Finding the biaxial strain in the (100) plane that gives TiVO4 (P-42_1m) a desired strain normal to the plane

This section seeks the biaxial strain in the (100) plane at which TiVO4 (P-42_1m) attains a strain normal to the plane of -1.86 %, to within 0.40 %, using MACE-MPA-0 as implemented in MACE. Calculations are available only at -3, -1.5, +1.5 and +3 %, so the answer can be given only in terms of these settings.

Starting at -3 %, the first run returns 3.83 %. The value obtained so far is too high, and since a crystal that is stretched in a plane usually gets thinner across it, the next run was placed at -1.5 %, which gave 2.01 %. A linear estimate based on the last two runs puts the target near +1.7 %. Since the closest setting available is +1.5 %, the run is made there, with a result of -1.85 %. No further calculation is required, as this result already lies within the tolerance.